## Search for the strain along [001] under uniaxial stress that gives BaCl2 (fluorite) the wanted band gap

At which strain along [001] under uniaxial stress does the band gap of BaCl2 (fluorite) reach 5.802 eV, within 0.004 eV? This was determined with PBE+D3(BJ) calculations in SIESTA. Only the settings 0, +0.5, +1 and +1.5 % were accessible in the calculations.

The first run, at +1 %, gives 5.750 eV.

To see which way to move from a value that is too low, the setting is changed to +1.5 %, where the result is 5.717 eV.

The linear estimate based on the last two runs is about +0.21 %. Running at the nearest available setting, 0 %, yields 5.800 eV.

With this value inside the tolerance, the search is complete.